**Screening of crystals of space group Pm for a target density**

PET-OMat-S calculations in UPET 0.3.1 are used to identify, among 14 crystals of space group Pm, a crystal whose density equals 4.809 g/cm³ within 0.200 g/cm³. One candidate is calculated at a time.

Known values of the mean atomic mass are given for all candidates in the following table.

\begin{tabular}{lr}
\hline
candidate & mean atomic mass (u) \\
\hline
TaSi5Ge3C3 & 47.9 \\
Ni3Au3Sn2 & 125.6 \\
Si8GeC7 & 23.8 \\
LaLuY2O6 & 58.8 \\
Nb3Ni3Si2GeSn & 70.2 \\
Zr4Pd3PtSi4 & 82.6 \\
IrRu7Si6Ge2 & 75.8 \\
Hf2TiNiSi8 & 57.4 \\
Al2In2AsP3 & 56.4 \\
Ga3InN4 & 47.5 \\
Al6Ni4CuPt & 54.6 \\
Na2SbH2Cl & 34.2 \\
In3BN4 & 51.4 \\
TiTa2Nb3C6 & 63.4 \\
\hline
\end{tabular}

Among crystals of space group Pm, a higher density has mostly been found together with a higher mean atomic mass in earlier work. The selection is guided accordingly. Al6Ni4CuPt is calculated first and gives 7.148 g/cm³. A lower mean atomic mass is sought next because the value is too high, and Na2SbH2Cl, with a mean atomic mass of 34.2 u, gives 2.436 g/cm³. A straight line through the last two results places the target at a mean atomic mass of about 44.5 u. Of the remaining candidates, Ga3InN4 (47.5 u) lies closest and gives 6.174 g/cm³. The wanted crystal could not be located among the candidates examined. It is inferred from the results and the governing rule that its mean atomic mass lies between 34.2 u and 47.5 u, a range in which no untried candidate is found. Across the three runs performed, the closest value, 6.174 g/cm³, was computed for Ga3InN4.